**Search over biaxial strain in the (0001) plane for a target strain normal to the plane of InAs (wurtzite)**

For InAs (wurtzite), the biaxial strain in the (0001) plane was sought at which the strain normal to the plane equalled -2.27 % to within 0.20 %. The strain normal to the plane was calculated with GFN1-xTB using tblite. No settings other than -3, -1.5, +1.5 and +3 % could be used for the runs.

The search began at -1.5 %, where the result was 1.28 %. The current value was too high, and because a crystal that is stretched in a plane usually gets thinner across it, the search turned to the side this implied. At +1.5 % the result was -1.22 %.

A linear estimate from the last two runs placed the target near +2.8 %. The run was made at the closest available setting, +3 %, and gave -2.35 %. As this was within the tolerance, the search stopped at that point.